Target band gap of SiGe5N8 (Pm): search over biaxial strain in the (001) plane

Which biaxial strain in the (001) plane gives SiGe5N8 (Pm) a band gap of 3.15 eV, within 0.02 eV? This is determined with r2SCAN in VASP. The available settings are limited to -3, -1.5, 0, +1.5 and +3 %.

Starting at 0 % gives 3.02 eV.

This is too low, and one run does not show which way to go. A second run at -1.5 % gives 3.14 eV. The result is within the tolerance, and the search stops.